The biaxial strain in the (11-20) plane required for a chosen density in InAlN2 (P3m1)

Our task is to locate the biaxial strain in the (11-20) plane that brings the density of InAlN2 (P3m1) to 5.401 g/cm³, within 0.010 g/cm³, by means of PBEsol calculations in VASP. The admissible settings for a run are -2, -1, 0, +1 and +2 %. No other values can be treated.

The first run, at 0 %, gives 5.463 g/cm³. Because stretching a crystal usually lowers its density, a result that is too high tells us on which side of the current setting to look. The next run uses +2 % and yields 5.326 g/cm³.

A linear estimate from the last two results places the target near +0.9 %. We therefore run at +1 %, the nearest setting available, and obtain 5.396 g/cm³. The result therefore meets the target within the tolerance. In total, three runs were needed.